Using the unnamed code with PBE, candidates from 11 crystals that contain selenium are calculated one by one until one has a density of 6.4 g/cm³ within 0.1 g/cm³. For guidance, the known mean atomic mass of each candidate appears in the following table.

```
candidate          structure  mean atomic mass (u)
RbAg2SnSe4             I-42m                    92
Mn2RuSe4               P-4m2                    75
SbSe3             Cu3Au type                    90
SnSe3               P6_3/mmc                    89
ScGaTeSe2             P4/mmm                    80
SnSe                    I4mm                    99
TeSe3                 I4/mmm                    91
HfGa2SeS2              P-6m2                    77
ZnBe3Se4               F-43m                    51
ZnCd2SeS2              P-6m2                    72
GaTlSe3     cubic perovskite                   102
```

The choice is guided by earlier results for crystals that contain selenium: where the mean atomic mass is higher, the density is mostly higher too.

The first candidate is SbSe3, and its density comes out as 6.7 g/cm³. Too high. Turning to a lower mean atomic mass, the next candidate is ScGaTeSe2 (80 u), which gives 4.0 g/cm³. Linear estimate: a mean atomic mass near 89 u. The closest remaining candidate is SnSe3 at 89 u, which yields 6.4 g/cm³. This crystal is the one sought, matching 6.4 g/cm³. The search ends after three runs.